Which strain along [001] under uniaxial stress yields the wanted uniaxial stress in Ba2TiSnO6 (Amm2)

Which strain along [001] under uniaxial stress gives Ba2TiSnO6 (Amm2) a uniaxial stress of −2.711 GPa? A deviation of up to 0.400 GPa is accepted. The uniaxial stress is calculated with PBE in VASP. The choice of setting is limited to -2, -1, +1 and +2 %.

A first calculation at +1 % gives 1.632 GPa. Current value: too high. Because more stretching needs more tensile stress, we move to −2 %. Result: −3.677 GPa. The linear estimate from the last two runs is about −1.5 %. We take −1 %, the nearest available, and obtain −1.769 GPa. Between −2 % and −1 % there is no further setting to try. Their results enclose −2.711 GPa but lie outside the tolerance. −1 % comes closest, with −1.769 GPa. Interpolating gives roughly −1.5 %.

The following table gathers the runs above in the order made.

```
strain (%)  uniaxial stress (GPa)
1                           1.632
−2                         −3.677
−1                         −1.769
```